### Search for a specified maximum zone-centre phonon frequency without LO shift among crystals of four elements

This memo describes a search among 11 crystals of four elements for one with a maximum zone-centre phonon frequency without LO shift of 309 cm⁻¹, within 20 cm⁻¹. Candidates are calculated one by one with revPBE+D3(BJ) in CP2K 2026.2.

Earlier calculations provide the bulk modulus for each candidate. These values are given in the following table.

| candidate | bulk modulus (GPa) |
|---|---|
| Mg2GeSnO6 (R3) | 151.2 |
| CdHgTeSe (P3m1) | 45.3 |
| Cd3Hg2SeS4 (R3m) | 56.7 |
| SrHgPBr (Pmm2) | 24.9 |
| Cd2HgTe2Se (I-4m2) | 45.4 |
| Zn2Hg2SeS3 (P3m1) | 61.2 |
| SiGeSn2O8 (P2/m) | 170.6 |
| Si3Ge2SnC2 (P3m1) | 93.4 |
| Zn2Cd3SeS4 (R3m) | 62.4 |
| Si3Ge2PbC2 (P3m1) | 82.5 |
| Cd2HgSe2S (I-4m2) | 53.7 |

Previous results for crystals of four elements suggest that a higher bulk modulus is mostly accompanied by a higher maximum zone-centre phonon frequency without LO shift. The next candidate is chosen on this basis.

The search begins with Zn2Cd3SeS4. Its maximum zone-centre phonon frequency without LO shift is calculated as 332 cm⁻¹.

The result lies above the target, so Cd3Hg2SeS4 is taken next because of its lower bulk modulus of 56.7 GPa. It gives 296 cm⁻¹.

This is the crystal that was sought, and the search ends.